Finding the biaxial strain in the (001) plane at which Ni3Sn2Sb2 (Cm) reaches a target strain normal to the plane

For Ni3Sn2Sb2 (Cm), which biaxial strain in the (001) plane brings the strain normal to the plane to -1.770 %, within 0.200 %? We calculate it with LDA, using VASP 6.6.1. Only -2, -1, +1 and +2 % are possible settings for a run here.

We start at -1 % and get 1.034 %.

So far the result is too high. The physics helps here: a crystal that is stretched in a plane usually gets thinner across it. Following that, we run +2 % and obtain -1.864 %.

The result matches -1.770 % within the tolerance, which ends the search after two runs.